A wanted maximum atomic spin moment and where to find it among crystals that contain nickel

Using PBEsol in FLEUR MaX-R8.1, we calculate the maximum atomic spin moment of 14 crystals that contain nickel one at a time until we find one that reaches 2.81 μB within 0.07 μB.

From earlier calculations we already know the density of states near the Fermi level of each candidate, as listed in the following table.

```
candidate   structure  DOS within 0.2 eV of the Fermi level (states/eV per atom)
Fe2CoNi4Pt       Pmm2                                                      0.672
MnFeCoNi         P2/m                                                      1.367
MnNiRhSn        F-43m                                                      0.739
Co2NiCu         P-6m2                                                      0.890
CoNi2Cu         I-4m2                                                      1.069
MnFe2Ni5         Pmmm                                                      0.972
Ni4Pd            C2/m                                                      1.649
Fe3Ni4Pt         Pmmm                                                      0.859
CoNi2Pd2          R3m                                                      1.328
FeNi3            P2/m                                                      1.094
Co2NiRh          Cmmm                                                      1.228
Mn2GaNi4Pb       R-3m                                                      0.577
FeCo4Ni          P3m1                                                      0.919
CoNi3            R-3m                                                      1.222
```

Earlier results for crystals that contain nickel show that those with a higher density of states near the Fermi level mostly have a smaller maximum atomic spin moment, and this guides our choice among the candidates. Beginning with Ni4Pd, we find a maximum atomic spin moment of 0.71 μB. Since the value is too low, the search turns to a lower density of states near the Fermi level, choosing Fe3Ni4Pt (0.859 states/eV per atom). It gives 2.85 μB. This crystal thus meets the target of 2.81 μB within the tolerance, and the search is complete after two runs.